**Setting the mean nearest-neighbour distance of IrMoO5 (Amm2) by varying the biaxial strain in the (001) plane**

We determine the biaxial strain in the (001) plane at which IrMoO5 (Amm2) has a mean nearest-neighbour distance of 1.892 Å. The tolerance is 0.003 Å. Calculations use r2SCAN as implemented in VASP 6.6.1. Calculations are available only at 0, +1.2, +2.4 and +3.6 %.

At 0 %, the first calculation yields 1.886 Å. The current result is too low. It is known that stretching a crystal usually moves its atoms apart. This points to +2.4 %, which yields 1.913 Å. The values at 0 % and +2.4 % lie on either side of the target. A run at +1.2 % in between yields 1.900 Å. Settings 0 % and +1.2 % are adjacent, and their results enclose the target of 1.892 Å. Neither is within the tolerance. The search therefore ends without a match. The nearest result is 1.886 Å, obtained with 0 %. Interpolation suggests about +0.5 %.